For Ni (hcp), the thickness of a film with (10-10) faces required to bring the work function to 4.555 eV, within 0.002 eV, was established by a series of PBE calculations with SIESTA. No runs are possible at settings other than 4.3, 8.6, 12.9 and 17.2 Å.

A first run at 4.3 Å gave 4.677 eV. The first run sat at the edge of the available settings and exceeded the target. The search therefore moved inward to 12.9 Å, where the result was 4.556 eV. The deviation from the target of 4.555 eV is smaller than the tolerance, and the search was stopped at this point.